Goal: a volume per atom of 11.024 Å³ for Zr2HfTiO8 (I-42m), within 0.010 Å³, by tuning the strain along [001] under uniaxial stress. Calculations: r2SCAN in VASP 6.6.1. For this, I am restricted to runs at -1.5, -0.75, 0, +0.75 and +1.5 %.

First setting tried: 0 %. Result: 10.975 Å³. The current value is too low, and stretching a crystal usually gives it more volume. That points me to +1.5 %, which came out at 11.085 Å³. Drawing a straight line through the last two points puts the target near +0.67 %. At +0.75 %, the nearest available, the result is 11.030 Å³. Close enough to 11.024 Å³. Search done.